**Finding the strain along [111] under uniaxial stress that gives TiN (rock salt) the wanted Fermi velocity**

Using LDA in SIESTA, we looked for the strain along [111] under uniaxial stress at which the Fermi velocity of TiN (rock salt) comes to 7.424 ×10⁵ m/s, allowing a deviation of 0.010 ×10⁵ m/s. The available runs are restricted to -0.8, 0, +0.8 and +1.6 %, and intermediate settings were not computed.

Starting at 0 %, we obtain 7.451 ×10⁵ m/s. As the result is too high and the direction is not yet known, a second run at +1.6 % followed, giving 7.349 ×10⁵ m/s. Between 0 % and +1.6 % the value passes the target, so +0.8 % is chosen next. The result is 7.399 ×10⁵ m/s. Since the target of 7.424 ×10⁵ m/s lies between the results for 0 % and +0.8 %, which are neighbours among the available settings, and neither is within the tolerance, the search finds no suitable setting. The best is +0.8 % with 7.399 ×10⁵ m/s. A straight line through both results meets the target near +0.42 %.